A search among crystals of space group P6/mmm for a given density of states near the Fermi level

Among 11 crystals of space group P6/mmm, we look for a density of states near the Fermi level of 0.446 states/eV per atom, within 0.030 states/eV per atom, and run WC in GPAW 26.7.0 on one candidate at a time. A relaxation with PBEsol precedes these calculations and fixes the structures. We start from the mean atomic mass, which the table gives for each candidate.

| candidate | mean atomic mass (u) |
|---|---|
| TiP2 | 36.60 |
| LiC6 | 11.29 |
| Sc2Hf2Al3 | 75.41 |
| CaCu5 | 59.63 |
| LaCu5 | 76.11 |
| TiGa2 | 62.44 |
| TiC2 | 23.96 |
| SrCu5 | 67.56 |
| Sc2Ta2Al3 | 76.11 |
| TiB2 | 23.16 |
| YCu5 | 67.77 |

The search draws on earlier results for crystals of space group P6/mmm, in which the density of states near the Fermi level is mostly higher where the mean atomic mass is higher.

TiB2 comes first and gives 0.125 states/eV per atom. Too low. The next candidate, CaCu5, has a higher mean atomic mass (59.63 u) and yields 0.404 states/eV per atom. A linear estimate from the last two results suggests a mean atomic mass of about 65.12 u. Among those left, SrCu5 is closest with 67.56 u. Its result is 0.448 states/eV per atom. This crystal meets 0.446 states/eV per atom, and the search concludes.